# Worked exercise: searching films with (010) faces for a given maximum atomic spin moment

Exercise: search 12 films with (010) faces for a maximum atomic spin moment of 2.9 μB. The tolerance is 0.1 μB. We calculate one candidate at a time with PBEsol in the unnamed plane-wave code. Earlier calculations give the density of states near the Fermi level of each candidate. The table below lists these values.

| candidate | crystal structure | film | DOS within 0.2 eV of the Fermi level (states/eV per atom) |
|---|---|---|---|
| ScMnNi2P2(010) | Pmc2_1 | 6.9 Å | 0.65 |
| MnCoP(010) | Pnma | 3.4 Å | 0.85 |
| Fe2SnSb3(010) | – | 13 Å, Sn at the surface | 0.63 |
| NbVO4(010) | P2_1/c | 9.4 Å | 0.42 |
| CrW2MoN4(010) | Cm | 7.1 Å | 0.57 |
| NbNiO4(010) | P2/c | 10.9 Å | 0.38 |
| MnFe2Ni3B3(010) | – | 8 Å, Mn at the surface | 0.68 |
| Fe3NiSi2(010) | Amm2 | 7.8 Å | 0.73 |
| Fe3CoNiPd(010) | Cm | 3.6 Å | 1.20 |
| TiRuO4(010) | Cmmm | 9.9 Å | 0.54 |
| FeNi3B4(010) | Amm2 | 5.7 Å | 0.50 |
| RbCuBr3(010) | Pbcn | 12.2 Å | 0.36 |

Among films with (010) faces, a higher density of states near the Fermi level mostly goes with a larger maximum atomic spin moment. This is known from earlier results. It helps us choose the next candidate.

Step 1: calculate Fe2SnSb3(010). The result is 1.4 μB. The last result lies below the target. We pick MnCoP(010), since its density of states near the Fermi level of 0.85 states/eV per atom is higher. Its result is 2.8 μB. That is close enough to 2.9 μB. This crystal is our answer.